The aim here is to find the biaxial strain in the (001) plane at which GaInTeSe (Ima2) has a density of 5.547 g/cm³, within 0.006 g/cm³. The density was calculated with PET-OMat-S in UPET. Runs could be performed only at -3.6, -2.4, -1.2 and 0 %.

We started at 0 %, which gives 5.483 g/cm³. At this point the value is too low. It is known that stretching a crystal usually lowers its density. Following this, we chose −2.4 %, which gives 5.608 g/cm³. The linear estimate based on the last two runs is about −1.2 %. At −1.2 %, the nearest setting available, the result is 5.547 g/cm³. That result lies within the tolerance, so the search stops after three runs.